### Searching crystals that contain nitrogen for a target effective hole mass

The task is to find which of 9 crystals that contain nitrogen has an effective hole mass of 0.51 mₑ, within 0.06 mₑ. The effective hole mass is calculated for one candidate at a time, with RPBE in GPAW. Relaxation of the structures was done first, with PBEsol. For each candidate, the minimum direct gap is known from previous calculations. The table collects these values.

```
candidate     structure  minimum direct gap (eV)
Mg4Hf2SiGeN8         P1                    3.013
AlInBN3            P2_1                    2.591
ScAlInN3           P2_1                    2.760
InAlN2             P3m1                    1.004
AlInAsN3           P2_1                    1.480
B2PN               P3m1                    0.910
AlGa2N3          P6_3mc                    2.661
AlGa2P2N           Imm2                    0.514
Si3N4              P31c                    4.829
```

Among crystals that contain nitrogen, a larger minimum direct gap mostly goes with a larger effective hole mass. Earlier results show this. The choice of candidate follows from it. First candidate: AlGa2P2N. The calculation gives 0.25 mₑ. This lies below the target. The search moves to a larger minimum direct gap. The candidate is InAlN2 (1.004 eV), and it gives 0.41 mₑ. The last two results suggest, on a straight line, a minimum direct gap of about 1.310 eV. The nearest candidate still open is AlInAsN3 (1.480 eV). Its result is 1.68 mₑ. The search ends without a match. The results so far and the search rule put the wanted minimum direct gap between 1.004 eV and 1.480 eV. No untried candidate falls in that range. The closest result came from InAlN2, at 0.41 mₑ. The search took three runs.